Among 15 films that contain sulfur, we look for an electron affinity of 1.88 eV within 0.08 eV, calculating one candidate after another with HSE03 in VASP 6.6.1. Structures used here come from earlier relaxations with PBEsol.

For each candidate, the band gap is known from earlier calculations and is shown below.

| candidate | crystal structure | film | band gap (eV) |
|---|---|---|---|
| ThS2(001) | Pnma | 4.3 Å | 3.869 |
| TiSnS4(110) | Imma | 7.5 Å | 1.200 |
| MgHg2SeS2(100) | I-4m2 | 4.2 Å | 2.160 |
| LiAlS2(11-20) | P3m1 | 11.3 Å | 3.196 |
| TiS2(110) | I-42d | 5.7 Å | 1.648 |
| Mg2SeS(11-20) | R-3m | 9.4 Å | 1.762 |
| Na2SO4(010) | Fddd | 7.3 Å | 5.613 |
| Pb2TeS(110) | P4/mmm | 12.6 Å | 0.822 |
| Sn2SeS(110) | – | 8 Å, S at the surface | 1.006 |
| CdZnS2(11-20) | P3m1 | 7.9 Å | 3.091 |
| Cd2SnPb2S5(11-20) | R3m | 8.0 Å | 1.844 |
| HgS(110) | zinc blende | 12.5 Å | 1.048 |
| Be3CdSeS3(11-20) | R3m | 9.0 Å | 2.451 |
| CdHgSeS(11-20) | R3m | 8.5 Å | 1.698 |
| SnS(010) | Pnma | 6.0 Å | 0.940 |

Earlier results for films that contain sulfur show that those with a larger band gap mostly have a smaller electron affinity. This guides the choice of candidates. Starting with MgHg2SeS2(100), we obtain 3.83 eV. To bring the value down, the next candidate has a larger band gap. This is Na2SO4(010) at 5.613 eV, giving 1.84 eV. This crystal falls within the tolerance and is therefore the match. The search took two runs.